The question here is at which pressure the density of NbW (Cmmm) reaches 13.615 g/cm³, within 0.030 g/cm³. Calculations with PBE in GPAW 26.7.0 are used to answer it. Only the settings 0, 3, 6, 9 and 12 GPa were available for the runs.

First, 6 GPa is tried, giving 13.943 g/cm³.

It is known that pressure raises the density. With the present value too high, the next run therefore uses 0 GPa, which yields 13.607 g/cm³.

Here the tolerance is met, and the search stops after two runs in total.

By interpolation between the runs, the exact value of 13.615 g/cm³ corresponds to about 0.14 GPa.